The following question is considered: which of 11 crystals of space group Cm that contain oxygen has an effective electron mass of 0.746 mₑ, within 0.070 mₑ? The effective electron mass is obtained with mBJ in VASP 6.6.1, one candidate after another. All calculations were performed on structures that had been relaxed with r2SCAN beforehand.

The table below lists the band gap of the candidates, as obtained in earlier calculations.

| candidate | band gap (eV) |
|---|---|
| Sc3InO6 | 5.0 |
| ZrHf2GeO8 | 5.1 |
| Sc2SiGeO7 | 5.8 |
| LaAl2Bi5O12 | 3.6 |
| Hf2GeSnO8 | 4.1 |
| AlGaIn2S5O | 1.7 |
| BaZr2PbO6 | 4.3 |
| In2SiGeO7 | 4.7 |
| ScIn3O6 | 3.7 |
| Al2GaInO6 | 4.1 |
| MgZn7O8 | 2.9 |

Earlier results for crystals of space group Cm that contain oxygen show that those with a larger band gap mostly have a larger effective electron mass. This is used to guide the choice of candidates.

A value of 0.365 mₑ results for ScIn3O6, the first candidate.

Since the value falls short of the target, a candidate with a larger band gap is chosen, namely Hf2GeSnO8 (4.1 eV). The calculation yields 0.580 mₑ.

If the last two results are joined by a straight line, the target corresponds to a band gap of about 4.4 eV. Among the remaining crystals, BaZr2PbO6, at 4.3 eV, lies nearest. It yields 0.783 mₑ.

This crystal meets the target of 0.746 mₑ within the tolerance and is thus the one that was sought. The search required three runs.